Finding among aluminium vacancies in crystals that contain aluminium a crystal with a given defect formation energy

The target is a defect formation energy of 3.02 eV, within 0.40 eV, and the candidates are 10 aluminium vacancies in crystals that contain aluminium. Calculations with r2SCAN+D3(BJ) in the unnamed code are run for one candidate after another.

Previous calculations have determined the outward shift of the neighbours of each candidate. These values are collected in the table below.

| candidate | crystal structure | defect | mean outward shift of neighbours (Å) |
|---|---|---|---|
| Al4SnO8 | C2/m | Al vacancy (4-fold site), cell of 38 atoms | 0.1 |
| Nb3AlC2 | P6_3/mmc | Al vacancy, cell of 47 atoms | 0.0 |
| AlB2PN2 | Cm | Al vacancy, cell of 35 atoms | 0.0 |
| Al4Se3S | P3m1 | Al vacancy (site 2 of 4), cell of 31 atoms | −0.7 |
| ScAlGa2O6 | R3 | Al vacancy, cell of 39 atoms | 0.2 |
| TiTaAl2 | P4/mmm | Al vacancy, cell of 31 atoms | 0.0 |
| Mg2Al3GaO8 | R-3m | Al vacancy, cell of 27 atoms | 0.2 |
| AlGaO3 | R32 | Al vacancy, cell of 39 atoms | 0.2 |
| TiNbAl2Ru4 | R-3m | Al vacancy, cell of 31 atoms | 0.0 |
| NaLiAl2Se4 | C222_1 | Al vacancy (site 1 of 2), cell of 31 atoms | −0.2 |

Earlier results for aluminium vacancies in crystals that contain aluminium show that those with a larger outward shift of the neighbours mostly have a higher defect formation energy. The next candidate is chosen with this in mind.

For the first candidate, the Al vacancy in ScAlGa2O6, the calculation gives 12.87 eV.

The result is above the target. The search therefore moves to a crystal with a smaller outward shift of the neighbours, the Al vacancy in Al4Se3S (−0.7 Å), which gives 2.93 eV.

That meets the target of 3.02 eV within the tolerance, and the search stops after two runs.